Which of the crystals of space group Amm2 meets the transverse speed of sound requirement

The task is to find which of 11 crystals of space group Amm2 has a transverse speed of sound of 1.528 km/s, within 0.060 km/s. We calculate the transverse speed of sound one candidate at a time with SevenNet-0 in SevenNet.

The table below lists the volume per atom of each candidate from earlier calculations.

\begin{tabular}{lr}
\hline
candidate & volume per atom (Å³) \\
\hline
Li2NbVO6 & 13.80 \\
SrHf2PbO6 & 14.18 \\
Li2TaNbO6 & 14.67 \\
YTaPt2 & 19.29 \\
Hf3NbO8 & 11.22 \\
TaNbWP3 & 15.44 \\
Mg3CdH6F2 & 11.38 \\
MnFeB2 & 8.15 \\
CaZr2PbO6 & 14.53 \\
ZrHf3Se8 & 23.57 \\
TaCo5IrMo & 12.34 \\
\hline
\end{tabular}

For crystals of space group Amm2, earlier results link a larger volume per atom to a lower transverse speed of sound in most cases, and the search follows this trend.

The first calculation, for Li2TaNbO6, returns a transverse speed of sound of 2.114 km/s.

Too high. The next choice is YTaPt2, with a larger volume per atom of 19.29 Å³, and it returns 1.526 km/s.

That result matches the target within the tolerance, and this crystal is the one the search looks for.